# Finding a wanted minimum direct gap among crystals that contain gallium

Using HSE06 in VASP 6.6.1, the minimum direct gap is calculated for candidates from a set of 9 crystals that contain gallium, one after another, until one reaches 0.903 eV within 0.050 eV. The atomic positions and cell shapes were optimized in advance with another method, PBEsol. The table lists each candidate together with its mean atomic mass, which is already known.

| candidate | structure | mean atomic mass (u) |
|---|---|---|
| Al2Ga2AsP3 | P3m1 | 45 |
| AlGa4P5 | R3m | 46 |
| Al3Ga5As4P4 | Cm | 53 |
| AlGa2In2P5 | R3m | 55 |
| ScGaCu2O4 | P-3m1 | 38 |
| Ga6As5P | P3m1 | 69 |
| AlGaIn2P4 | Pmm2 | 56 |
| Ga5InAs5P | P3m1 | 72 |
| CaGaSiH | P3m1 | 35 |

Among crystals that contain gallium, a higher mean atomic mass has mostly gone with a smaller minimum direct gap in earlier results, and the search makes use of this. The first calculation is made for ScGaCu2O4 and yields 3.653 eV. The result lies above the target, so the search turns to Ga5InAs5P, whose mean atomic mass of 72 u is higher. Its calculated value is 0.931 eV. This crystal meets the target of 0.903 eV within the tolerance, and the search ends after two runs.